For Zr3HfSe8 (P-43m), the pressure is sought at which the lattice parameter a equals 6.4772 Å to within 0.0020 Å. The runs use PBEsol in ABINIT. Calculations can be done at 0, 0.5, 1 and 2 GPa and at no other setting.

The search begins at 0 GPa, with a result of 6.5247 Å. It is known that pressure usually shortens the lattice parameters. With the current value too high, the search continues at 1 GPa, which yields 6.5011 Å. A linear estimate from the last two runs puts the target at about 2.01 GPa. The nearest available setting, 2 GPa, gives 6.4786 Å. The result lies close enough to 6.4772 Å, so the search stops after three runs.

All runs described in this section are collected in the following table in the order they were carried out.

```
pressure (GPa),a (Å)
0,6.5247
1,6.5011
2,6.4786
```